The aim of this search is to find the biaxial strain in the (010) plane at which the effective hole mass of WMo3S8 (Imm2) reaches 0.665 mₑ, within 0.005 mₑ. Each run is a PBE+D3(BJ) calculation in VASP. Only the settings -0.8, 0, +0.8 and +1.6 % can be computed.

A first run is made at 0 %. It gives 0.697 mₑ.

That is higher than needed. To find out which way to go, a second run is made at -0.8 %, with the result 0.734 mₑ.

A straight line through the last two runs reaches the target at about +0.69 %. The nearest available setting is +0.8 %, which gives 0.664 mₑ.

With this result inside the tolerance, the workflow stops, having used three runs in total.